The minimum direct gap of AlGa3As2P2 (Cm) depends on the pressure. Using r2SCAN in VASP, we search for the setting that brings it to 1.717 eV, within 0.007 eV. Each run must use one of the following settings: 0, 1, 2 and 3 GPa.

At 1 GPa, the calculation yields 1.780 eV. Too high so far. To find out which way the value moves, we try 3 GPa and obtain 1.867 eV.

A straight line through the last two runs reaches the target at about -0.4 GPa. The nearest available setting is 0 GPa, which gives 1.722 eV. This agrees with the target of 1.717 eV within the tolerance, which concludes the search after three runs.

The following table records each of the preceding runs, arranged in the order in which they were made.

```
pressure (GPa)  minimum direct gap (eV)
1                                 1.780
3                                 1.867
0                                 1.722
```